This page follows a search among 11 crystals of space group P-3m1 for a volume per atom of 31.0 Å³, within 0.8 Å³. Each candidate gets its own PBE calculation in VASP.

The following table gives the mean atomic mass, known in advance, for each candidate.

```json
[
  {"candidate": "GaP2", "mean atomic mass (u)": 44},
  {"candidate": "SnBi5O2", "mean atomic mass (u)": 149},
  {"candidate": "MgCd2TeSe2", "mean atomic mass (u)": 89},
  {"candidate": "ScGa2N3", "mean atomic mass (u)": 38},
  {"candidate": "Pt3I2", "mean atomic mass (u)": 168},
  {"candidate": "Hf3H4", "mean atomic mass (u)": 77},
  {"candidate": "In3Cl2", "mean atomic mass (u)": 83},
  {"candidate": "RuH2Cl", "mean atomic mass (u)": 35},
  {"candidate": "Hf2TiB2", "mean atomic mass (u)": 85},
  {"candidate": "Hf2SeS3", "mean atomic mass (u)": 89},
  {"candidate": "NbSnSe4", "mean atomic mass (u)": 88}
]
```

Earlier results for crystals of space group P-3m1 show that those with a higher mean atomic mass mostly have a larger volume per atom. We use this to guide the choice. We begin with NbSnSe4 and obtain a volume per atom of 25.4 Å³. Since the value is too low, we try MgCd2TeSe2, which has a higher mean atomic mass (89 u). It gives 30.4 Å³. The search therefore ends with this crystal as the one we are looking for.